We determine the number of layers at which the minimum direct gap of ZrCl2 (R3m) reaches 1.543 eV within 0.009 eV, using PBE+D3(BJ) calculations in GPAW. We considered exclusively the values 1, 2, 3 and 5 layers.

A first calculation at 5 layers returns 1.450 eV.

Here the first setting, taken from one end of the range, gave too low a result. Consequently, the search moves to 2 layers, which gives 1.538 eV. This lies within the tolerance of the target, so the search ends after two runs.